### Searching crystals of three elements for the desired elastic constant C11

Among 11 crystals of three elements, the one with an elastic constant C11 of 215.20 GPa, within 10.00 GPa, was sought by calculating one candidate after another with SevenNet-l3i5 in SevenNet.

Earlier calculations give the mean nearest-neighbour distance of every candidate, and these values are collected in the following table.

| candidate | mean nearest-neighbour distance (Å) |
|---|---|
| ZrMoN2 (P-6) | 2.148 |
| MgZnSe2 (R3m) | 2.512 |
| AlW6Si (Pm-3) | 2.554 |
| CdPbSe2 (R-3m) | 2.945 |
| BaZrO3 (cubic perovskite) | 2.304 |
| LaFeSe3 (cubic perovskite) | 2.597 |
| AgPd2Sn (Heusler) | 2.819 |
| RbSnF3 (cubic perovskite) | 2.566 |
| YGaO3 (P6_3cm) | 2.012 |
| ScNbC2 (R-3m) | 2.261 |
| MgSnN2 (P3m1) | 2.072 |

Among crystals of three elements, a larger mean nearest-neighbour distance has mostly gone along with a lower elastic constant C11 in earlier results, which served as a guide in this search. MgSnN2 is taken first, and its elastic constant C11 comes to 189.72 GPa. Since the result lies below the target, the next candidate has a smaller mean nearest-neighbour distance. It is YGaO3, at 2.012 Å, and it gives 211.03 GPa. This crystal meets the target within the tolerance and ends the search.